# Reaching a set electron affinity in ZrHf2Se6 (P-31m) by varying the number of layers

I looked for the number of layers at which the electron affinity of ZrHf2Se6 (P-31m) hits 5.16 eV (tolerance 0.01 eV), using PBE+D3(BJ) in the unnamed code. Runs are only available at 1, 2, 3 and 4 layers.

I started at 1 layer and got 5.03 eV. Since the starting run used an extreme setting and fell short, everything left lies on one side of it. 2 layers is next and gives 5.10 eV. Right direction, but not far enough, so next is 4 layers: 5.16 eV. That is close enough, so the search stops after three runs.